# Finding the strain along [100] under uniaxial stress that gives Na2TaBiO6 (P4/mmm) a chosen transverse strain

Here the strain along [100] under uniaxial stress serves as the setting to be tuned. The goal is a transverse strain of -0.19 % for Na2TaBiO6 (P4/mmm), within 0.02 %, as calculated with PBE in VASP. Runs could be carried out at -2, -1, +1 and +2 % and at no other setting.

The search begins at -1 %, which gives 0.08 %. It is known that a crystal that is stretched in one direction usually shrinks across it. With the current value too high, this fixes the side on which the next setting lies. The run at +1 % gave -0.10 %.

Following a straight line through the two latest results, the target should lie near +2.0 %. The run is made at +2 % and yields -0.20 %. With this result, the target of -0.19 % is met within the tolerance. The search is complete.